# Matching a target longitudinal speed of sound within a set of crystals of space group Imm2

Our question is which of 11 crystals of space group Imm2 has a longitudinal speed of sound of 8.74 km/s, allowing a tolerance of 0.20 km/s. We calculate the longitudinal speed of sound with SevenNet-l3i5 in SevenNet 0.13.0, one candidate after another. Before we start, it helps to look at what earlier calculations tell us. The following table gives the mean nearest-neighbour distance for each candidate.

| candidate | mean nearest-neighbour distance (Å) |
|---|---|
| Al4AgAu3O8 | 1.98 |
| MoSi2C3 | 1.91 |
| CdHg4Se5 | 2.71 |
| AlW2Mo2S8 | 2.33 |
| ZrHfCrN3 | 2.00 |
| Al4Ag3AuO8 | 1.98 |
| ZrHfNb2VN5 | 2.16 |
| Ge9Pb | 2.52 |
| CdHg4S5 | 2.59 |
| Zr2NbCN2 | 2.26 |
| CdHg4Te5 | 2.88 |

For crystals of space group Imm2, earlier results suggest that a larger mean nearest-neighbour distance usually goes together with a lower longitudinal speed of sound. This gives us a useful hint about which candidate to try next.

1. For Ge9Pb, the first candidate, the result is 3.83 km/s.
2. The result is too low. Following our rule, we turn to MoSi2C3, which has a smaller mean nearest-neighbour distance of 1.91 Å, and obtain 8.71 km/s.

This crystal therefore meets the target of 8.74 km/s within the tolerance, and the search stops after two runs.